The aim is to identify, among 13 crystals of four elements, one with a Young's modulus of 400.73 GPa within 10.00 GPa, and to this end the candidates are calculated one at a time with PBE in the unnamed plane-wave code.

The table below gives the mean nearest-neighbour distance of the candidates, taken from earlier calculations.

```
candidate    structure  mean nearest-neighbour distance (Å)
NiRuSiGe            Pm                                 2.38
HfZnFe2O6           R3                                 1.97
Si2Ge3SnN8        R-3m                                 1.89
ScAlGaN3          C2/c                                 2.08
ZnCd2Se2S        I-4m2                                 2.54
Li2CdSiTe4         I-4                                 2.65
Cs2Rb2BrCl3       P4mm                                 3.56
LiTi2BiO6       P4/mmm                                 2.09
SiGeSn2O8         Cmm2                                 1.89
Hf2Si2PCl         P4mm                                 2.64
NaLiNb2O6           R3                                 1.97
AlGaCu2O4        P-3m1                                 1.90
Al5In3As2P6         C2                                 2.44
```

The choice of candidates is guided by earlier results for crystals of four elements, in which the Young's modulus is mostly lower where the mean nearest-neighbour distance is larger.

1. The first crystal calculated is LiTi2BiO6, which gives 195.69 GPa.
2. Because the value is below the target, Si2Ge3SnN8 is tried next, since its mean nearest-neighbour distance of 1.89 Å is smaller. It returns 403.61 GPa.

It follows that this is the crystal being looked for, found after two runs.